### Carbon vacancies in crystals that contain nitrogen: selection of a candidate by defect formation energy

The task is to identify which of 11 carbon vacancies in crystals that contain nitrogen has a defect formation energy of 1.670 eV, within 0.070 eV. The defect formation energy is calculated with PBE in the unnamed code, one candidate at a time. The candidates and their maximum shift of a host atom, as known from earlier calculations, are given in the table below.

```json
[
  {"candidate": "ZrHf6TiC2N6", "crystal structure": "Pm", "defect": "C vacancy (site 1 of 2), cell of 31 atoms", "max. shift of a host atom (Å)": 0.1},
  {"candidate": "Hf3TiC2N2", "crystal structure": "P4mm", "defect": "C vacancy (next to 5 Hf and 1 Ti), cell of 31 atoms", "max. shift of a host atom (Å)": 0.2},
  {"candidate": "Ta2NbCN2", "crystal structure": "Pm", "defect": "C vacancy, cell of 35 atoms", "max. shift of a host atom (Å)": 0.1},
  {"candidate": "TaNbCN", "crystal structure": "Pmm2", "defect": "C vacancy (next to 2 Nb and 4 Ta), cell of 31 atoms", "max. shift of a host atom (Å)": 0.0},
  {"candidate": "HfWCN", "crystal structure": "P3m1", "defect": "C vacancy, cell of 35 atoms", "max. shift of a host atom (Å)": 0.0},
  {"candidate": "In2CN", "crystal structure": "R-3m", "defect": "C vacancy, cell of 27 atoms", "max. shift of a host atom (Å)": 0.1},
  {"candidate": "Zr4CN3", "crystal structure": "Pmmm", "defect": "C vacancy, cell of 31 atoms", "max. shift of a host atom (Å)": 0.1},
  {"candidate": "Nb2CN", "crystal structure": "P3m1", "defect": "C vacancy, cell of 35 atoms", "max. shift of a host atom (Å)": 0.3},
  {"candidate": "Ta6C2N", "crystal structure": "P312", "defect": "C vacancy (site 2 of 2), cell of 26 atoms", "max. shift of a host atom (Å)": 0.0},
  {"candidate": "Hf2CN", "crystal structure": "C2/m", "defect": "C vacancy, cell of 31 atoms", "max. shift of a host atom (Å)": 0.1},
  {"candidate": "Ta2CN", "crystal structure": "P3m1", "defect": "C vacancy, cell of 35 atoms", "max. shift of a host atom (Å)": 0.5}
]
```

For carbon vacancies in crystals that contain nitrogen, earlier results indicate that the defect formation energy is mostly lower where the maximum shift of a host atom is larger. This trend is used to choose the next candidate.

The search begins with the C vacancy in In2CN, which gives -3.432 eV. This is too low, so a crystal with a smaller maximum shift of a host atom is taken next. The choice is the C vacancy in TaNbCN, with a maximum shift of a host atom of 0.0 Å, and it gives 1.658 eV. This result matches the target within the tolerance, so the crystal is the one being looked for. The search required two runs.